There are 12 crystals that contain lanthanum. We need one with a formation energy of -2.8966 eV/atom within 0.1000 eV/atom. Each candidate is run separately with r2SCAN in the unnamed plane-wave code. Mean nearest-neighbour distance for each candidate, known from earlier calculations:

| candidate | structure | mean nearest-neighbour distance (Å) |
|---|---|---|
| LaAl2GaO6 | R3 | 1.956 |
| LaAl2BiO6 | R32 | 2.012 |
| La7Pt3 | P6_3mc | 2.967 |
| NaLaZr2O6 | Cmmm | 2.182 |
| La4BiSb3 | Pm-3m | 3.293 |
| La7Pd3 | P6_3mc | 2.980 |
| LaYO3 | P3m1 | 2.328 |
| LaGa3 | Cu3Au type | 3.146 |
| Th2LaCd3Ir3 | Amm2 | 2.872 |
| La2CdCu | P4/mmm | 3.217 |
| LaYSiGeO7 | P1 | 1.792 |
| LaCd2Ru2B | P4/mmm | 2.470 |

In earlier results for crystals that contain lanthanum, mean nearest-neighbour distance and formation energy mostly rise together. A larger mean nearest-neighbour distance points to a higher formation energy. The next candidate is picked on that basis.

Run 1 is LaYSiGeO7. The formation energy comes out at -3.1389 eV/atom.

Too low. We choose LaAl2GaO6, with a larger mean nearest-neighbour distance of 1.956 Å. It gives -2.9879 eV/atom.

The target was -2.8966 eV/atom. This crystal meets it, so the search stops.